Sought is a crystal among 9 films with (11-20) faces that contain carbon whose work function lies within 0.03 eV of 4.53 eV. Calculations use LDA in GPAW, one candidate after another. Known mean nearest-neighbour distances of the candidates, from earlier calculations, are listed below.

```
candidate       crystal structure   film  mean nearest-neighbour distance (Å)
Y3C2Br(11-20)               P-3m1  5.4 Å                                 2.41
VBC(11-20)                  P-6m2  6.9 Å                                 1.79
Ge3C(11-20)                  P3m1  5.4 Å                                 2.07
Si2GeC(11-20)                P3m1  5.1 Å                                 2.04
TaNbC2(11-20)                R-3m  7.8 Å                                 2.12
V2CO(11-20)                  R-3m  7.3 Å                                 1.95
HfTaC2(11-20)                R-3m  4.8 Å                                 2.16
SiGe2C(11-20)                 R3m  8.8 Å                                 2.06
Si2Ge5C(11-20)               P3m1  5.6 Å                                 2.21
```

Guide for the choice: in earlier results for films with (11-20) faces that contain carbon, the work function is mostly smaller where the mean nearest-neighbour distance is larger.

The search begins with TaNbC2(11-20), which gives 4.21 eV. Below the target: a smaller mean nearest-neighbour distance is needed, and Si2GeC(11-20), at 2.04 Å, gives 4.94 eV. Next comes Ge3C(11-20), whose mean nearest-neighbour distance of 2.07 Å is nearest to 2.08 Å, where a straight line through the last two results reaches the target. It gives 4.55 eV. The search therefore ends here, after three runs, with the crystal that reaches 4.53 eV.